# Determination of the biaxial strain in the (001) plane at which AlGa4Sb2As3 (Cm) reaches a target strain normal to the plane

Target: strain normal to the plane of AlGa4Sb2As3 (Cm) equal to 0.72 %, tolerance 0.10 %. Variable: biaxial strain in the (001) plane. Method: SevenNet-l3i5. Program: SevenNet. Runs are available only at the following settings: -1.6, -0.8, +0.8 and +1.6 %.

Starting at +0.8 %, the result is -0.70 %. As a crystal that is stretched in a plane usually gets thinner across it, a value that is too low indicates on which side to continue. The next run uses -0.8 % and yields 0.72 %. The result agrees with the target of 0.72 % within the tolerance. The search is complete after two runs.